The change in volume per atom is to be 6.3 %, within 0.3 %, for one of 13 selenium-doped crystals. Candidates are calculated singly with PBE, using Quantum ESPRESSO 7.5.

From earlier calculations, the distances to the site's neighbours of the candidates are as follows.

```
candidate	crystal structure	defect	mean distance to neighbours (Å)
InN	wurtzite	Se-doped, cell of 36 atoms	2.605
AsH4F	P6_3mc	Se-doped, cell of 36 atoms	1.495
ZrNbN2	P-3m1	Se-doped, cell of 32 atoms	2.454
Si2GeN4	I-42d	Se-doped, cell of 28 atoms	2.307
InAlN2	P3m1	Se-doped, cell of 36 atoms	2.581
Zn3Sn2PbP6	P-4m2	Se-doped, cell of 24 atoms	2.650
ZrGeTe	P4/nmm	Se-doped, cell of 24 atoms	3.232
Cs2RbF3	Fmmm	Se-doped, −1.2% biaxial strain in the (110) plane, cell of 30 atoms	3.308
ScV2BrN2	P-6m2	Se-doped, cell of 24 atoms	2.326
ScAlN2	R-3m	Se-doped, cell of 28 atoms	2.451
ZrTiN	Cmmm	Se-doped, cell of 24 atoms	2.442
ZnS	wurtzite	Se-doped, cell of 36 atoms	2.455
Zr2Ge2PCl	P4mm	Se-doped, cell of 24 atoms	2.846
```

Earlier results suggest that, for selenium-doped crystals, a larger distance to the site's neighbours usually comes with a smaller change in volume per atom, so we choose accordingly.

Starting with Se-doped InAlN2, the calculated change in volume per atom is 4.1 %. Below target, so the next candidate has a smaller distance to the site's neighbours. This is Se-doped Si2GeN4, at 2.307 Å, giving 6.4 %. The result agrees with the target of 6.3 % within the tolerance, so this is the crystal sought.